## Setting the biaxial strain in the (10-10) plane to match a wanted mean nearest-neighbour distance for Ru (hcp)

At what biaxial strain in the (10-10) plane does Ru (hcp) reach a mean nearest-neighbour distance of 2.586 Å, to within 0.006 Å? To find out, we run PET-OMAD-S calculations in UPET at several settings. The settings available for a run are -3, -1.5, 0, +1.5 and +3 %, and nothing in between.

The first run, at 0 %, gives 2.630 Å.

Running −1.5 % next gives 2.598 Å. This setting was chosen because the value was too high and stretching a crystal usually moves its atoms apart.

We keep going the same way, now to −3 %, since the last step did not reach the target. The result is 2.570 Å.

The search ends without a match. The target 2.586 Å lies between the results for −3 % and −1.5 %, which are neighbouring settings, but neither result is within the tolerance. The closest is −1.5 %, with 2.598 Å. A straight line between the two results reaches the target at about −2.1 %.

Here is the full list of runs described above, from first to last.

<table>
<tr><th>strain (%)</th><th>mean nearest-neighbour distance (Å)</th></tr>
<tr><td>0</td><td>2.630</td></tr>
<tr><td>−1.5</td><td>2.598</td></tr>
<tr><td>−3</td><td>2.570</td></tr>
</table>